At what thickness of a film with (110) faces does the mean nearest-neighbour distance of Ti (fcc) come to 2.777 Å, within 0.007 Å? Calculations with CHGNet 0.3.0 in the chgnet package answer this. The available settings are limited to 5.7, 10, 14.3 and 18.6 Å.

Our first try is at 5.7 Å, which gives 2.676 Å. The value from the first run, made at one end of the range of settings, is too low. The remaining candidates all lie on one side of it. Taking 14.3 Å next, we get 2.777 Å. The result falls within the tolerance, so the search is finished after two runs.